## Pressure as a route to a target lattice parameter a in SnPbBiP (R3m)

This search looks for the pressure at which the lattice parameter a of SnPbBiP (R3m) equals 4.8366 Å, to within 0.0080 Å. All runs are done with PBE in CP2K. The search is limited to the settings 0, 1, 2, 3 and 4 GPa, since runs are possible there and nowhere else.

The first run, at 0 GPa, gives 4.9058 Å. The current result is too high, and pressure usually shortens the lattice parameters. The search therefore continues with 1 GPa, which gives 4.8694 Å. Drawing a straight line through the last two results puts the target near 1.9 GPa. The next run is at 2 GPa, the nearest setting available, and gives 4.8320 Å. This is within the tolerance, and the search ends after three runs.